My aim was to find the biaxial strain in the (0001) plane for which the minimum direct gap of LiTa2AgO6 (R3) comes to 2.18 eV with an accuracy of 0.01 eV. I did this with LDA in VASP. The atomic positions and cell shapes come from a relaxation that I had done before with PBE. The settings available to me were -3, -2, -1 and 0 %, and no others.

My first run, at 0 %, gave 2.27 eV. The starting setting was already at the limit of the range, and the value was too high, so only one direction was left to search. The run with -2 % gave 2.18 eV. Since this lies within the tolerance, I took it as the final result and stopped.